At which strain along [001] under uniaxial stress does the effective hole mass of WMoTeSe3 (Cm) come to 1.032 mₑ, within 0.005 mₑ? This was determined from optB88-vdW calculations performed in CP2K. Prior to these calculations, all structures were relaxed with r2SCAN+rVV10. Runs are available at -1, 0, +1 and +2 % and at no other settings.

The first calculation, at 0 %, gave 1.061 mₑ. The result lies above the target. To establish the trend, a second point was calculated at +2 %, giving 0.997 mₑ. The last two results, joined by a straight line, point to about +0.9 %. A calculation at the nearest available setting, +1 %, gave 1.029 mₑ. The result is within the tolerance, and no further runs were needed. In total the search took three runs.